### Search among crystals of space group Pmm2 for a target minimum direct gap

Calculations with PBE in CP2K 2026.2 are run on 13 crystals of space group Pmm2, one after the other, until one has a minimum direct gap of 0.970 eV within 0.100 eV.

Earlier calculations give the volume per atom for each candidate. These values are listed below.

| candidate | volume per atom (Å³) |
|---|---|
| Ca2ScNbO6 | 13.689 |
| Pb2SeS | 28.753 |
| NbAlPb2O6 | 12.709 |
| KLaZr2O6 | 14.497 |
| SrTiSeO2 | 18.436 |
| BaCaAsI | 48.701 |
| CaHf2PbO6 | 14.125 |
| YTaPb2O6 | 16.500 |
| LaNbPb2O6 | 18.348 |
| CsLaTeSe | 54.085 |
| Al2In2As3P | 25.764 |
| TaPb2BiO6 | 17.858 |
| Al4SbAs3 | 25.188 |

The choice is guided by earlier results for crystals of space group Pmm2. In these, the minimum direct gap is mostly smaller where the volume per atom is larger.

A first calculation on Al2In2As3P gives 0.638 eV.

This is too low. A crystal with a smaller volume per atom is next: LaNbPb2O6, with 18.348 Å³. It gives 2.090 eV.

A straight line through the last two results puts the target at a volume per atom of about 24.068 Å³. Of those left, Al4SbAs3 is nearest, with 25.188 Å³. It gives 0.933 eV.

This crystal matches the target. No further candidates are needed.